Worked exercise: screening crystals that contain phosphorus for a given formation energy

We searched among 9 crystals that contain phosphorus for one with a formation energy of −0.0902 eV/atom, within 0.0200 eV/atom, calculating the formation energy of one candidate at a time with PBEsol in Quantum ESPRESSO.

Each candidate's volume per atom had been calculated earlier. The values were as follows.

```
candidate    structure  volume per atom (Å³)
Al5InP4N2           Pm                  17.4
TaRuP2            Pmm2                  14.2
Al4InP5            R3m                  21.3
In4Sb3P           P3m1                  32.1
Al3In2As3P2        R3m                  23.8
Ga4SbAs2P           Pm                  23.4
AlBPN               Cm                  11.8
Ta2Nb3P5         P-6m2                  15.5
P3N5              Imm2                   9.4
```

Earlier data on crystals that contain phosphorus showed a larger volume per atom mostly paired with a higher formation energy. The next candidate was chosen with this in mind. The first candidate was TaRuP2, whose formation energy came out as −0.6901 eV/atom. The last value fell short of the target, so In4Sb3P, with its larger volume per atom of 32.1 Å³, was calculated next, giving −0.0615 eV/atom. The last value exceeded the target, so Al3In2As3P2, with its smaller volume per atom of 23.8 Å³, was calculated next, giving −0.3511 eV/atom. The search was closed after three runs. Based on what had been computed and on the rule that steered the choice of candidates, a volume per atom between 23.8 Å³ and 32.1 Å³ was expected for the wanted crystal. No untried candidate fell between those bounds. The result nearest to the goal was −0.0615 eV/atom, obtained for In4Sb3P.